Question: which of these 10 crystals of space group P2/m that contain sulfur reaches a density of 4.6 g/cm³, within 0.1 g/cm³? I answer it by calculating candidates one by one with r2SCAN+D3(BJ) in VASP. Below is the mean atomic mass of every candidate, known before the search.

| candidate | mean atomic mass (u) |
|---|---|
| Hf3NbS8 | 74 |
| HfTaSe2S2 | 97 |
| ZrSeS | 67 |
| ZrSn3S8 | 59 |
| PtSnS4 | 74 |
| TaMoSe2S2 | 83 |
| HfSnTe2S2 | 103 |
| HfSnS4 | 71 |
| TaPtTe2S2 | 116 |
| HfSnSe2S2 | 87 |

In earlier results for crystals of space group P2/m that contain sulfur, the density is mostly higher when the mean atomic mass is higher. This tells me which candidate to try.

My first choice is HfSnTe2S2, which gives 6.1 g/cm³.

To bring the value down I need a lower mean atomic mass, so I calculate TaMoSe2S2 (83 u) and find 6.9 g/cm³.

The result for TaMoSe2S2 moved away from the target, against the rule of thumb. So the mean atomic mass is not all that counts, and I continue the search. To bring the value down I need a lower mean atomic mass, so I calculate ZrSn3S8 (59 u) and find 4.2 g/cm³.

A straight line through the last two results puts the target at a mean atomic mass of about 63 u. Of the crystals left, ZrSeS comes nearest (67 u), and it gives 4.6 g/cm³.

That matches the target of 4.6 g/cm³ within the tolerance, so I stop here.